**Dependence of the volume per atom of MgTe (zinc blende) on pressure**

The pressure at which MgTe (zinc blende) attains a volume per atom of 22.97 Å³, within 0.60 Å³, is sought through calculations with PBE in the unnamed plane-wave code. The computed data cover only the settings -2, -1, 0, 0.9, 2.1, 4.5, 9, 15, 22.5 and 30 GPa.

The first run, at 0 GPa, gives 34.48 Å³.

It is known that pressure lowers the volume per atom. As the value obtained so far is too high, 9 GPa is chosen next and yields 28.74 Å³.

By a straight line through the two latest runs, the target lies at about 18.05 GPa, so 15 GPa is next, giving 26.61 Å³.

A straight line through the last two runs reaches the target at about 25.25 GPa, and the nearest available setting, 22.5 GPa, gives 24.69 Å³.

A linear estimate places the target at about 29.22 GPa. The run at the nearest setting, 30 GPa, yields 23.25 Å³.

This is within the tolerance of the target, and the search ends.

A complete list of the runs, in the order made, follows.

| pressure (GPa) | volume per atom (Å³) |
|---|---|
| 0 | 34.48 |
| 9 | 28.74 |
| 15 | 26.61 |
| 22.5 | 24.69 |
| 30 | 23.25 |